The task: find among 12 crystals that contain germanium one whose band gap is 1.061 eV, within 0.200 eV. I worked through the candidates one at a time with HSE06 in the unnamed code. I used crystal structures that had already been relaxed with LDA.

The mean atomic mass is already known for all candidates, as listed here:

| candidate | structure | mean atomic mass (u) |
|---|---|---|
| ZrSiGe2Te8 | C2/m | 107.11 |
| YNbSiGeO8 | I-4m2 | 34.21 |
| SiGeO4 | P-6m2 | 27.45 |
| Si3Ge | P2/m | 39.22 |
| RuGe | CsCl type | 86.85 |
| ZrSiGe2O8 | C2/m | 32.71 |
| YNbSiGeS8 | I-4m2 | 44.92 |
| ZrSiGe2Se8 | C2/m | 74.69 |
| Si2Ge3Sn | P3m1 | 65.46 |
| MgGeO3 | R-3 | 28.99 |
| Si7Ge8Sn | F-43m | 56.02 |
| GeSnSeS3 | C2/m | 61.08 |

Earlier results offer a useful hint for crystals that contain germanium. Those with a higher mean atomic mass mostly have a smaller band gap, so I chose with that in mind.

First up is ZrSiGe2Se8, with a band gap of 0.000 eV.

The result is below the target, so I picked Si2Ge3Sn, whose mean atomic mass is lower at 65.46 u. It gives 0.508 eV.

By a straight line through the last two points, the target should lie at a mean atomic mass near 55.41 u. I chose Si7Ge8Sn (56.02 u) and got 0.962 eV.

This crystal fits the target of 1.061 eV, and I stopped there after three runs.